**A search among crystals that contain cadmium for a chosen Young's modulus**

Among 11 crystals that contain cadmium, which one has a Young's modulus of 97.2 GPa to within 2.0 GPa? We calculate the Young's modulus with PBE in GPAW 26.7.0, taking one candidate at a time. The table below lists the formation energy of each candidate, as known from earlier calculations.

```
candidate  structure  formation energy (eV/atom)
ZnCd2Se3       I-4m2                     -0.6452
CdS         wurtzite                     -0.6616
Mg2CdPCl3     P4/mmm                     -1.1567
Zn2CdSe2S      I-4m2                     -0.6933
Zn2CdSe3        P3m1                     -0.6641
BeCd2Se2S       Imm2                     -0.6568
CdCu2Sn        P-6m2                      0.0710
Cd2HgTe2S       P3m1                     -0.3944
Cd4Te2SeS         Pm                     -0.5195
Cd2SnO4       spinel                     -1.2142
Cd2TeSe         P3m1                     -0.5275
```

Earlier results for crystals that contain cadmium show that those with a higher formation energy mostly have a lower Young's modulus. We use this to guide the choice among the candidates.

The first candidate is Mg2CdPCl3. Its Young's modulus is 75.0 GPa.

We are below the target, so a crystal with a lower formation energy comes next. For Cd2SnO4, with -1.2142 eV/atom, the value is 97.4 GPa.

Since the result falls within the tolerance, the search ends with this crystal.